At which share of Pd replaced by Pt does the lattice parameter c of LaPd5 (P6/mmm) come to 4.443 Å, within 0.003 Å? Calculations with PET-OMat-S, carried out in UPET 0.3.1, are used to answer this. Calculations can be carried out only at the following settings: 0, 40, 60, 80 and 100 %.

Starting at 80 %, the calculation gives 4.434 Å. As the value falls short of the target and one point gives no direction, a second calculation is carried out at 60 %. It yields 4.436 Å. The last step was in the right direction but not large enough, and the next run, at 40 %, gives 4.444 Å. The result agrees with the target of 4.443 Å within the tolerance, so the search is complete after three runs.